Among 11 crystals of four elements, one with a maximum zone-centre phonon frequency without LO shift within 30.0 cm⁻¹ of 266.1 cm⁻¹ is sought. Calculations with PET-OMat-S in UPET 0.3.1 are run for one candidate at a time.

Earlier calculations give the bulk modulus for every candidate, as listed here.

| candidate | bulk modulus (GPa) |
|---|---|
| YNi2P2C (I4/mmm) | 160.92 |
| V3Co4NiSi4 (Pm) | 195.01 |
| KCrSeS (R3m) | 48.59 |
| CsAlC2O6 (R-3) | 58.60 |
| TaNbV2O8 (Imm2) | 201.01 |
| InCo2CuO4 (C2/m) | 147.54 |
| AlGa4AsP4 (Imm2) | 73.46 |
| Cs2Cu2IBr5 (Fmm2) | 10.74 |
| MnPtSiGe (P2_1) | 124.62 |
| GaInCo6N2 (P4/mmm) | 187.04 |
| K2CuPbBr6 (Fm-3m) | 25.10 |

Guided by earlier results for crystals of four elements, the search assumes that a higher bulk modulus mostly means a higher maximum zone-centre phonon frequency without LO shift.

For K2CuPbBr6, the first candidate, the result is 164.7 cm⁻¹. That is too low, so a crystal with a higher bulk modulus comes next: KCrSeS, with 48.59 GPa. It gives 294.4 cm⁻¹. With this result, the search has found its crystal.